**Finding the biaxial strain in the (001) plane that gives Al2AsP (P-4m2) a set longitudinal speed of sound**

At which biaxial strain in the (001) plane does the longitudinal speed of sound of Al2AsP (P-4m2) come to 6.553 km/s, within 0.008 km/s? We find out with PBEsol in Quantum ESPRESSO 7.5. We can run the calculation only at -1, 0, +1 and +2 %.

Run one uses 0 % and yields 6.666 km/s.

The value is too high. One run does not show which way to go, so we try +2 %. It gives 6.554 km/s.

We are within the tolerance now, and the search stops after two runs.